# Finding the thickness of a film with (110) faces that gives GaCo (CsCl type) the surface energy we want

We run GPAW 26.7.0 with PBE on GaCo (CsCl type) and change the thickness of a film with (110) faces until the surface energy lands on 1.483 J/m², within 0.005 J/m². The runs are limited to 6.1, 8.1, 10.2 and 12.2 Å, and nothing in between.

Running first at 8.1 Å, we get 1.441 J/m².

That lands below the target. To see which way to go, we run a second time at 6.1 Å and get 1.482 J/m².

Close enough: the result sits within the tolerance, so the search ends here.